### Worked example: which of the crystals that contain tin has the wanted band gap

There are 11 candidates, all of them crystals that contain tin. We want one with a band gap of 0.92 eV, accurate to 0.08 eV. The calculations use PBE, run in VASP 6.6.1. The geometries used here come from an earlier relaxation with PBEsol. We already have the mean atomic mass for each crystal. It is shown in the table.

```
candidate           mean atomic mass (u)
HfSi2SnO8 (Pmmm)                    40.1
Ba2RuSnO6 (P4/mmm)                  59.0
ZnSnSbAs (R3m)                      95.2
Si4GeSn (Imm2)                      50.6
Si2GeSn (R3m)                       61.9
Ge3SnO8 (Cmmm)                      38.7
Si5SnC6 (Cm)                        27.6
SnS2 (Fd-3m)                        60.9
Ni2CuPdSn4 (P2/m)                   95.3
InSn (CsCl type)                   116.8
Hf2GeSnO8 (Imm2)                    56.4
```

Among crystals that contain tin, a higher mean atomic mass mostly goes with a smaller band gap. This is known from earlier results. It helps us choose the next candidate.

Step 1: calculate Si2GeSn. The result is 0.00 eV. That value is too low. A lower mean atomic mass should help, so we try Si5SnC6 (27.6 u). The result is 0.89 eV. The tolerance is met. We have found the crystal after two runs.